GaBSbAs (R3m): mean nearest-neighbour distance against pressure

Target: mean nearest-neighbour distance of GaBSbAs (R3m) equal to 2.209 Å ± 0.003 Å, varying the pressure. Method: LDA, run in CP2K. Only the settings 0, 2.5, 5 and 7.5 GPa can be computed.

At 5 GPa the calculation yields 2.191 Å. The current result is too low, and pressure usually brings the atoms closer together. The search therefore moves to 0 GPa. Result: 2.228 Å.

A straight line through the last two runs reaches the target at about 2.6 GPa. The nearest available setting is 2.5 GPa, which gives 2.208 Å. The tolerance is met, and no further runs are needed. The search took three runs.